**Which of the films that contain indium has the wanted ionisation energy**

We have 10 films that contain indium. We want one whose ionisation energy is 5.52 eV, give or take 0.08 eV. Candidates are calculated one by one with HSE06@PBE in GPAW. The structures were relaxed beforehand with PBEsol.

Earlier calculations give the band gap of each candidate. They are listed below.

| candidate | crystal structure | film | band gap (eV) |
|---|---|---|---|
| GaInN2(100) | Pmn2_1 | 8.4 Å | 1.851 |
| AlInO3(10-10) | P6_3/mmc | 5.6 Å | 3.181 |
| AlGaIn3P5(010) | Cm | 8.1 Å | 1.948 |
| In2PN(110) | – | 8 Å, N at the surface | 0.285 |
| AlGaInSb3(100) | Imm2 | 11.1 Å | 1.025 |
| AlIn2Sb3(11-20) | P3m1 | 6.8 Å | 0.571 |
| AlGaInN3(001) | P2_1 | 9.8 Å | 2.794 |
| Al2GaInN4(010) | Cm | 6.4 Å | 2.758 |
| AlInAsP(010) | Cc | 12.2 Å | 1.841 |
| GaInAsP(010) | Cm | 8.1 Å | 1.759 |

Among films that contain indium, a larger band gap mostly goes with a higher ionisation energy. We use this to choose the next candidate.

1. The first candidate is AlIn2Sb3(11-20). Its ionisation energy comes out at 4.98 eV.
2. This is below the target. Next comes AlGaInSb3(100), whose band gap is larger: 1.025 eV. It gives 4.84 eV.
3. AlGaInSb3(100) does not follow the rule of thumb. Its result is further from the target. Other things besides the band gap matter, so we press on. A larger band gap should bring the value up. So we try AlInAsP(010), at 1.841 eV. The result is 5.68 eV.
4. A straight line through the last two results puts the target at a band gap of about 1.686 eV. Of the candidates left, GaInAsP(010) comes nearest, at 1.759 eV, and it gave 5.49 eV.

This is the crystal we were looking for.